# Finding the pressure that gives FeAs2 (Pnnm) a chosen minimum direct gap

At which pressure does the minimum direct gap of FeAs2 (Pnnm) reach 0.486 eV, to within 0.006 eV? Calculations with LDA in FLEUR answer the question. Before these calculations, the crystal structures were relaxed with PBEsol. The available runs cover 0, 5, 10 and 20 GPa and nothing in between.

The first run, at 0 GPa, gives 0.449 eV. With the first run at an extreme setting already falling short, the search can move in one direction only. It continues with 10 GPa and obtains 0.519 eV.

Drawing a straight line through the last two points puts the target near 5.3 GPa. The closest setting we can use is 5 GPa, and it yields 0.486 eV. This result falls inside the tolerance, and the search stops here.